**The thickness of a film with (10-10) faces at which ZnSe (wurtzite) reaches a target band gap**

Runs with LDA in PySCF are used to find the thickness of a film with (10-10) faces at which ZnSe (wurtzite) has a band gap of 1.51 eV, to within 0.04 eV. All crystal structures were relaxed beforehand with PBEsol. Calculations are available only at the following settings: 3.4, 6.9, 10.3 and 13.8 Å.

The first setting tried is 6.9 Å, and the value there is 1.82 eV. That exceeds the target, but one point alone does not indicate which way to go. A second run at 3.4 Å gives 2.31 eV.

Reversing direction, the next run is made at 10.3 Å, and gives 1.64 eV. The step was in the right direction but fell short. A run further on, at 13.8 Å, yields 1.53 eV. This value is acceptable, being within the tolerance, and the search concludes with four runs in all.